For ZrHfO4 (Pmmn), we look for the biaxial strain in the (001) plane at which the band gap equals 3.74 eV within a tolerance of 0.02 eV. The answer is found by running PBE calculations in GPAW 26.7.0 at several settings. Runs can be carried out at 0, +0.8, +1.6 and +2.4 % and at no other settings.

The first run, at 0 %, gives 4.20 eV. The search began at one end of the settings, where the result turned out too high. Only one direction was left open after that, and the following run, at +1.6 %, gave 3.89 eV. From a straight line through the previous two points, the target should lie at about +2.37 %. The run at +2.4 %, the closest setting available, returns 3.74 eV. The result falls within the tolerance around the target 3.74 eV, which ended the search after three runs.

All of the runs discussed so far are collected in the following table, in the order in which they were made.

| strain (%) | band gap (eV) |
|---|---|
| 0 | 4.20 |
| 1.6 | 3.89 |
| 2.4 | 3.74 |